## On the share of Zn replaced by Mg required for a given density of ZnAlSbTe (R3m)

Which share of Zn replaced by Mg brings the density of ZnAlSbTe (R3m) to 3.936 g/cm³, within 0.050 g/cm³? Calculations with r2SCAN in GPAW 26.7.0 can answer this. No settings other than 0, 33.3, 66.7 and 100 % can be used for the runs.

At 33.3 %, the calculation gives 4.583 g/cm³. The value is above the target. Since one point does not indicate the direction, I tried 100 % next, which gave 3.970 g/cm³. The search ends here, with 3.970 g/cm³ at 100 %, after two runs.